The aim was to find the biaxial strain in the (001) plane at which the density of MoSi2 (I4/mmm) reached 6.222 g/cm³, within 0.020 g/cm³. This was answered with PBEsol calculations in the unnamed code. The set of settings was fixed in advance at -2.4, -1.2, 0, +1.2 and +2.4 %, so runs could be made at these values only.

A first run at 0 % gave 6.347 g/cm³. The next setting, +1.2 %, was chosen on the side indicated by the fact that stretching a crystal usually lowers its density, as the value so far was too high. It gave 6.224 g/cm³. The value lay within the tolerance, which ended the search.